NbSbSe4 (single layer): the biaxial strain in its plane required for a prescribed mean nearest-neighbour distance

We sought the biaxial strain in its plane at which the mean nearest-neighbour distance of NbSbSe4 (single layer) reaches 2.666 Å, within 0.001 Å, using PET-OMat-S calculations in UPET 0.3.1. Runs can be carried out only at 0, +0.75, +1.5 and +3 %, with no intermediate settings.

We began at 0 %, which yields 2.649 Å. So far the value is too low. It is known that stretching a crystal usually moves its atoms apart, and the search therefore continues with +0.75 %, for which we obtain 2.653 Å. From a straight line through the last two points, the target should lie at roughly +3.19 %. The run at +3 %, the nearest setting available, yields 2.666 Å. The result lies close enough to 2.666 Å to fall within the tolerance, and no further runs are needed.